We seek, among 9 point defects in crystals that contain molybdenum, a crystal whose change in volume per atom is 1.2 %, to within 0.1 %. Candidates are calculated one after another with r2SCAN+D3(BJ) in VASP 6.6.1. The following table gives the distance to the site's neighbours of the candidates. The values come from earlier calculations.

| candidate | crystal structure | defect | mean distance to neighbours (Å) |
|---|---|---|---|
| MoSnS4 | P-6m2 | Bi-doped, cell of 24 atoms | 2.649 |
| W3MoTe8 | Pm | 6.25% Br | 2.797 |
| NbMoTeSe3 | P3m1 | As-doped, cell of 24 atoms | 2.542 |
| WMo3Se4S4 | R3m | Br-doped, cell of 24 atoms | 2.654 |
| WMoSeS3 | P3m1 | V-doped, cell of 24 atoms | 2.362 |
| TaMoS4 | Pmmn | As-doped, cell of 24 atoms | 2.579 |
| TiMoS4 | P-6m2 | N-doped, cell of 24 atoms | 1.922 |
| ReW2MoSe8 | Pmm2 | As-doped, cell of 24 atoms | 2.540 |
| WMo3Se2S6 | Cm | Bi-doped, cell of 24 atoms | 2.654 |

Among point defects in crystals that contain molybdenum, a larger distance to the site's neighbours has mostly gone with a larger change in volume per atom in earlier results. The search uses this to choose among the candidates.

For As-doped TaMoS4, the first candidate, the calculation yields 0.5 %. This is too low, so a crystal with a larger distance to the site's neighbours comes next. It is Bi-doped WMo3Se2S6, with a distance to the site's neighbours of 2.654 Å, and it gives 5.4 %. This is too high, so a crystal with a smaller distance to the site's neighbours comes next. It is Bi-doped MoSnS4, with a distance to the site's neighbours of 2.649 Å, and it gives 1.4 %. The rule that guided the search, together with the results obtained, points to a distance to the site's neighbours between 2.579 Å and 2.649 Å. No candidate that remains untried has a distance to the site's neighbours in this range. The search therefore ends here without a result. Of the crystals computed, Bi-doped MoSnS4 came closest, with 1.4 %.